**Search for the biaxial strain in the (11-20) plane at which La2O3 (P-3m1) reaches a target maximum zone-centre phonon frequency without LO shift**

For La2O3 (P-3m1), the biaxial strain in the (11-20) plane is varied until the maximum zone-centre phonon frequency without LO shift comes within 2 cm⁻¹ of 454 cm⁻¹, with each setting calculated in the unnamed plane-wave code at the PBEsol level. The available settings are limited to -4.5, -3, -1.5 and 0 %, and no runs are possible at other values.

The first run is made at 0 % and gives 438 cm⁻¹. The first run was made at the extreme setting of the range, and the value obtained there was too low. Only settings on one side remain, so −1.5 % is run next. It gives 444 cm⁻¹. The last two runs are joined by a straight line, which meets the target at roughly −4.0 %. A run at −4.5 %, the nearest available setting, yields 459 cm⁻¹. From a linear estimate based on the last two results, the target is expected near −3.5 %. The closest setting that can be used is −3 %, where 451 cm⁻¹ is obtained. The search ends without a match. Between −4.5 % and −3 %, which are neighbours among the available settings, the target of 454 cm⁻¹ is crossed, yet both results fall outside the tolerance. −3 % comes closest, giving 451 cm⁻¹. Linear interpolation places the target at about −3.6 %.